This entry records a search for the biaxial strain in the (110) plane at which Ca4P2O (I4/mmm) has a mean nearest-neighbour distance of 2.516 Å, to within 0.002 Å. All runs use LDA in VASP. The accessible settings are limited to 0, +0.75, +1.5 and +2.25 %, and the answer is therefore confined to these values.

The first run, at 0 %, gave 2.476 Å. Given that stretching a crystal usually moves its atoms apart, a value that is too low indicates on which side the next setting should lie. Accordingly, +0.75 % was chosen and gave 2.489 Å. A straight line through the last two runs reaches the target at about +2.31 %. The nearest available setting, +2.25 %, gave 2.516 Å. The target is thus met within the tolerance, and the search concludes.